### Search for the biaxial strain in the (0001) plane that yields a target volume per atom in FeMoSn (P6_3/mmc)

A target volume per atom of 15.086 Å³ for FeMoSn (P6_3/mmc), within 0.030 Å³, is approached by varying the biaxial strain in the (0001) plane, with each run computed using PBEsol in VASP. The search was confined to the discrete settings -3, -2, -1 and 0 %.

The search is started at 0 %, where 15.292 Å³ is obtained.

Because stretching a crystal usually gives it more volume and the current value was too high, -1 % was chosen for the next run, giving 15.098 Å³. The target of 15.086 Å³ is thus met within the tolerance, and no further runs were required.